Which of 9 crystals of three elements has a minimum direct gap of 4.016 eV, within 0.200 eV? The minimum direct gap is calculated with r2SCAN+D4 in VASP 6.6.1, one candidate at a time. All crystal structures had first been relaxed with r2SCAN.

Before starting, the mean atomic mass of each crystal is available, as follows.

| candidate | structure | mean atomic mass (u) |
|---|---|---|
| MgZnS2 | R3m | 38.45 |
| Cd2SeS | P4/nmm | 83.96 |
| MgZnSe2 | R3m | 61.91 |
| MgHg4S5 | I-4 | 98.70 |
| MgZnO2 | R3m | 30.42 |
| SrSO3 | P2_1/m | 33.54 |
| Al7Sb3As4 | R3m | 60.99 |
| CsAuI3 | I4/mmm | 142.12 |
| SiCO4 | P2_1 | 17.35 |

In earlier results for crystals of three elements, a smaller minimum direct gap was mostly found together with a higher mean atomic mass. This steers the choice.

For CsAuI3, taken first, the calculated minimum direct gap is 0.830 eV. That is below the target. Moved to a lower mean atomic mass with Cd2SeS, at 83.96 u. Result: 1.043 eV. Result below target. Next candidate MgZnO2, whose mean atomic mass of 30.42 u is lower. It gives 1.986 eV. Going to a lower mean atomic mass because the value is too low: SiCO4, mean atomic mass 17.35 u, result 7.362 eV. Stopping the search here. Judging by the results and the rule behind the search, the wanted mean atomic mass should lie between 17.35 u and 30.42 u, and there is no untried candidate in that range. Closest so far is MgZnO2 at 1.986 eV, against a target of 4.016 eV.